Finding the pressure that gives AlInSbP (Pmm2) a chosen lattice parameter c

We want to find the pressure at which AlInSbP (Pmm2) has a lattice parameter c of 3.1331 Å, within 0.0020 Å. To find it, we use calculations with PBEsol, carried out in GPAW 26.7.0. Calculations are available only at the following settings: 0, 0.5, 1, 1.5 and 2 GPa.

A first run at 0 GPa yields 3.1434 Å. The value so far is too high. Since pressure usually shortens the lattice parameters, the next setting should lie on the side this indicates, so we try 1 GPa. It gives 3.1255 Å. Taking the last two runs and joining them with a straight line, we expect the target at roughly 0.58 GPa. The closest available setting, 0.5 GPa, gives 3.1344 Å. This lies close enough to the target, and we stop here.